This section identifies which of 10 crystals of space group Pm reaches a band gap of 0.94 eV to within 0.10 eV. Each candidate is calculated in turn with HSE06@PBE in GPAW. The geometries entering these calculations had been relaxed with r2SCAN.

For each candidate, the mean atomic mass is available in advance, as listed below.

<table>
<tr><th>candidate</th><th>mean atomic mass (u)</th></tr>
<tr><td>Ga2In2AsP3</td><td>67.12</td></tr>
<tr><td>AlGaB4N6</td><td>18.67</td></tr>
<tr><td>Al2Ga4As3P3</td><td>54.21</td></tr>
<tr><td>Cd2Pb6Se5S3</td><td>122.44</td></tr>
<tr><td>Y2GaInN4</td><td>52.30</td></tr>
<tr><td>Hf3SiGe2N8</td><td>58.63</td></tr>
<tr><td>Ge2SiN4</td><td>32.77</td></tr>
<tr><td>AlGa2As3</td><td>65.20</td></tr>
<tr><td>La2Y2N3F3</td><td>55.46</td></tr>
<tr><td>Al3Ga2In3N8</td><td>42.31</td></tr>
</table>

Earlier results for crystals of space group Pm link a higher mean atomic mass to a smaller band gap in most cases, and the candidates are chosen accordingly. The first candidate is Hf3SiGe2N8, with a calculated band gap of 3.32 eV. This is above the target, so a crystal with a higher mean atomic mass is next: Cd2Pb6Se5S3, with 122.44 u. It gives 0.93 eV. With a result matching 0.94 eV, this crystal is the one sought, identified after two runs.